The minimum direct gap of 9 crystals of four elements is calculated one candidate at a time, with PW91 in SIESTA, until one comes within 0.1 eV of 3.8 eV. The candidates and their formation energies, taken from earlier calculations, are as follows.

<table>
<tr><th>candidate</th><th>structure</th><th>formation energy (eV/atom)</th></tr>
<tr><td>BaSrTi2O6</td><td>P4/mmm</td><td>-3.3259</td></tr>
<tr><td>YTi2AgO6</td><td>Pmn2_1</td><td>-2.8211</td></tr>
<tr><td>Li2TaNbO6</td><td>R3</td><td>-2.7550</td></tr>
<tr><td>ScAlSb2O6</td><td>C2/m</td><td>-2.0557</td></tr>
<tr><td>Y2TaNbO8</td><td>C2</td><td>-3.4318</td></tr>
<tr><td>Y2BeAs2Te</td><td>P-6m2</td><td>-0.8613</td></tr>
<tr><td>LiYTi2O6</td><td>Pmn2_1</td><td>-3.1863</td></tr>
<tr><td>SrHf2PbO6</td><td>P4/mmm</td><td>-3.0731</td></tr>
<tr><td>KLaHf2O6</td><td>P4/mmm</td><td>-3.3743</td></tr>
</table>

Earlier results for crystals of four elements show that a higher formation energy mostly goes with a smaller minimum direct gap. This tendency guided the choice of candidates. The search begins with Li2TaNbO6, which gives 3.4 eV. Since the result is too low, SrHf2PbO6 is chosen next for its lower formation energy of -3.0731 eV/atom. Its calculated value is 3.1 eV. The result for SrHf2PbO6 moved away from the target, contrary to the rule of thumb, so the formation energy does not alone determine the outcome. The search continues. To raise the result, a candidate with a lower formation energy is selected: KLaHf2O6 (-3.3743 eV/atom), giving 3.6 eV. This result is too low, so a crystal with a lower formation energy is taken next: Y2TaNbO8, with -3.4318 eV/atom. It gives 3.8 eV. As the result lies within the tolerance, the search ended with this crystal.